The target is a volume per atom of 11.89 Å³ for CoNiSiGe (P2_1), within 0.01 Å³, and the setting to be found is the biaxial strain in the (100) plane. All runs use PBE in GPAW 26.7.0. Runs are possible at -1.5, -1, -0.5 and 0 % and at no other setting.

At 0 %, the first calculation gives 12.00 Å³. With the result too high, the choice of the next setting follows from the fact that stretching a crystal usually gives it more volume. Running −1 % gives 11.89 Å³. This is within the tolerance, so the search ends here after two runs.